Which thickness of a film with (110) faces gives ScAlN2 (P4/mmm) an electron affinity of 2.452 eV, within 0.020 eV? This is determined with PBEsol in the unnamed code. The available settings are limited to 6.4, 10.7, 15 and 19.3 Å.

A first run at 15 Å yields 2.603 eV. The result lies above the target, and a single run gives no direction. The run at 6.4 Å gives 2.335 eV.

The target lies between the results at 6.4 Å and 15 Å, so 10.7 Å is next. It gives 2.449 eV. This is within the tolerance. The search is complete after three runs.

The following table collects the runs in the sequence in which they were performed.

| thickness (Å) | electron affinity (eV) |
|---|---|
| 15 | 2.603 |
| 6.4 | 2.335 |
| 10.7 | 2.449 |